The goal is a density of 7.517 g/cm³, within 0.300 g/cm³, among 10 crystals of space group P6_3/mcm. Each candidate is calculated in turn, using PBEsol in VASP.

Each candidate's mean atomic mass is known beforehand and given below.

| candidate | mean atomic mass (u) |
|---|---|
| Na2CO3 | 17.66 |
| Hf3V2Al3 | 89.79 |
| Cs2CO3 | 54.30 |
| Nb5N6 | 49.87 |
| Rb2CO3 | 38.49 |
| Li2CO3 | 12.31 |
| K2CO3 | 23.03 |
| Ta5As6 | 123.12 |
| Zr5Sn4 | 103.44 |
| Zr5ZnPb3 | 127.01 |

Guiding the search is a trend seen earlier in crystals of space group P6_3/mcm, whose members with a higher mean atomic mass mostly show a higher density. The first candidate is Zr5ZnPb3, with a density of 9.845 g/cm³. The value lies above the target. Next is Hf3V2Al3, whose mean atomic mass of 89.79 u is lower, and it gives 8.759 g/cm³. A linear estimate based on the last two results gives a mean atomic mass of about 47.22 u. Of the remaining crystals, Nb5N6 is closest at 49.87 u, and its result is 7.610 g/cm³. That matches the target of 7.517 g/cm³, and the search among crystals stops here.